This page records a search among 12 crystals of four elements for a Young's modulus of 39 GPa (tolerance 9 GPa). Each candidate was calculated individually with SevenNet-0 as implemented in SevenNet 0.13.0.

The table below gives, for each candidate, the mean nearest-neighbour distance obtained in earlier calculations.

```json
[
  {"candidate": "Tl2AgAuO4", "structure": "P-6m2", "mean nearest-neighbour distance (Å)": 2.1389},
  {"candidate": "SiGeSn2O8", "structure": "Cmmm", "mean nearest-neighbour distance (Å)": 1.8853},
  {"candidate": "YScGaN3", "structure": "Imm2", "mean nearest-neighbour distance (Å)": 2.2166},
  {"candidate": "ZrHf2CN2", "structure": "Imm2", "mean nearest-neighbour distance (Å)": 2.2784},
  {"candidate": "Sc2SeSO", "structure": "P6_3mc", "mean nearest-neighbour distance (Å)": 2.4015},
  {"candidate": "CoNi2PdSi8", "structure": "Pmm2", "mean nearest-neighbour distance (Å)": 2.3403},
  {"candidate": "Sr4IrRuO8", "structure": "C2/m", "mean nearest-neighbour distance (Å)": 2.1361},
  {"candidate": "ScGa2InO6", "structure": "P3m1", "mean nearest-neighbour distance (Å)": 2.0366},
  {"candidate": "HfCoNiSi2", "structure": "F222", "mean nearest-neighbour distance (Å)": 2.3702},
  {"candidate": "Pd3IrSi3Ge", "structure": "Pm", "mean nearest-neighbour distance (Å)": 2.4556},
  {"candidate": "Al3BAs2P2", "structure": "Pmm2", "mean nearest-neighbour distance (Å)": 2.2761},
  {"candidate": "CaMgAsCl", "structure": "Pmm2", "mean nearest-neighbour distance (Å)": 2.6307}
]
```

Within crystals of four elements, the mean nearest-neighbour distance and the Young's modulus have mostly moved in opposite directions in earlier results, those with a larger mean nearest-neighbour distance having a lower Young's modulus. The next candidate is chosen accordingly.

1. The search begins with Sr4IrRuO8, which gives 108 GPa.
2. To lower the result, a candidate with a larger mean nearest-neighbour distance is needed. ZrHf2CN2, at 2.2784 Å, gives 295 GPa.
3. With ZrHf2CN2, the result departed from the target despite the rule of thumb. Other factors besides the mean nearest-neighbour distance evidently play a part, and the search goes on. The next candidate is CaMgAsCl, selected for its larger mean nearest-neighbour distance of 2.6307 Å, since the previous value was too high. Its result is 41 GPa.

This crystal meets the target within the tolerance and is the one sought.